# Adjusting biaxial strain in the (0001) plane to reach a chosen minimum direct gap in La2SO2 (P-3m1)

Calculations with HSE06@PBE in GPAW 26.7.0 were used to find the biaxial strain in the (0001) plane that brought the minimum direct gap of La2SO2 (P-3m1) to 4.82 eV, within 0.01 eV. Before these runs, the structures had been relaxed using r2SCAN. The runs were limited to 0, +0.8, +1.6 and +2.4 %. No other settings were possible.

The first run, at +2.4 %, gave 4.91 eV. The result of the first run, made at an end of the range of settings, was too high. That left only the settings on one side. +0.8 % was tried next and gave 4.83 eV. That met the target within the tolerance. The search was closed after two runs.